At which biaxial strain in the (100) plane does Mg4Pb4SeS7 (Cm) have an in-plane stress of 0.415 GPa, within 0.040 GPa? We answer this question with PBEsol calculations in VASP. For this question, the available settings are -1, -0.5, +0.5 and +1 %, and we cannot compute any values in between.

We start at +0.5 % and obtain 0.210 GPa. So far the result is too low. We know that more stretching needs more tensile stress. This points to +1 %, which yields 0.418 GPa. This meets the target of 0.415 GPa within the tolerance, and the search finishes after two runs. If we interpolate between the runs, we find that exactly 0.415 GPa lies at about +0.993 %.